This memo tracks a search: for H4C4NO (C2/c), what pressure brings the volume per atom to 8.29 Å³ within 0.07 Å³? Each run uses r2SCAN+D3(BJ) in the unnamed plane-wave code. We can run the calculations at 0, 1.5, 3 and 4.5 GPa and at no other settings.

The first run, at 4.5 GPa, gives 7.54 Å³. So far the result is too low. We know that pressure lowers the volume per atom, so that points to 1.5 GPa as the next setting. It gives 8.25 Å³. That is inside the tolerance, so the search stops here after two runs.